The aim is to find the biaxial strain in its plane at which PbSe (single layer) has an ionisation energy of 4.374 eV to within 0.020 eV, using PBE in VASP. Calculations can only be run at the following settings: -1.2, 0, +1.2 and +2.4 %.

A first calculation at 0 % yields 4.509 eV. The value is above the target. With only one point the direction is unclear, so a second run at -1.2 % was made, giving 4.376 eV. At -1.2 % the result, 4.376 eV, meets the target. The search needed two runs.